## Finding a crystal with a given effective electron mass among crystals of four elements

Among 9 crystals of four elements, we look for one whose effective electron mass equals 0.533 mₑ to within 0.020 mₑ. The effective electron mass is calculated with r2SCAN+rVV10 in VASP, one candidate after another.

From earlier calculations we already know the band gap of each candidate, as listed in the following table.

```
candidate           band gap (eV)
H4CN2O (P-42_1m)            5.531
LaYAl2O6 (Imm2)             4.631
AlB2PN2 (Amm2)              1.127
Y6ScInN8 (P2/m)             0.875
Pb4Sb2Te2S5 (R-3m)          0.431
CdPbTeSe (P3m1)             0.905
InBSbP (R3m)                0.631
MgGe3Sn2O6 (Pmm2)           0.926
GeAs4Te6S (P-3m1)           0.402
```

Within crystals of four elements, earlier results show that a larger effective electron mass is mostly found together with a larger band gap, and we let this guide the choice.

Our first choice is CdPbTeSe, for which we obtain 0.350 mₑ.

Since the value is too low, the search turns to a larger band gap, choosing MgGe3Sn2O6 (0.926 eV). It gives 0.526 mₑ.

Since this is within the tolerance of the target, this crystal is the one we were looking for.